We seek the biaxial strain in the (11-20) plane at which SiC (P3m1) has a strain normal to the plane of −0.603 %, within 0.070 %. The answer comes from PET-MAD-S 1.6 calculations in UPET. The available settings are -2, -1, +1 and +2 %. No others can be used.

We start at −1 %. The result is 0.382 %. A value that is too high calls for a change of setting. Since a crystal that is stretched in a plane usually gets thinner across it, the change went toward +2 %. This gave −0.628 %. This is close enough to the target of −0.603 %. The search stops here.